## Tuning the lattice parameter a of NiRuSi4 (R-3m) by varying the pressure

To find the pressure at which NiRuSi4 (R-3m) has a lattice parameter a of 3.7949 Å (within 0.0030 Å), I ran r2SCAN calculations in VASP. The set of possible settings is fixed: 0, 3, 6 and 9 GPa.

I started at 0 GPa, which gives 3.8591 Å. So far the value is too high. The next setting follows from the fact that pressure usually shortens the lattice parameters, which points to 6 GPa. Its result is 3.8144 Å.

Drawing a straight line through the last two results gives roughly 8.6 GPa. The next run is at 9 GPa, the nearest available setting, and gives 3.7947 Å. That result is within the tolerance of the target, which ends the search.